# Finding the biaxial strain in the (0001) plane that gives SnGeSiC (P3m1) the wanted density

The target is a density of 5.27 g/cm³ for SnGeSiC (P3m1), within 0.01 g/cm³, and the setting to be found is the biaxial strain in the (0001) plane. All runs use MACE-MPA-0 in MACE 0.3.16. Calculations can be run only at the following settings: -3, -2, -1 and 0 %.

The search begins at 0 %. The result is 5.14 g/cm³. The value so far is too low. Since stretching a crystal usually lowers its density, the next run moves to −2 %, which gives 5.27 g/cm³. This meets the tolerance, and no further runs are needed.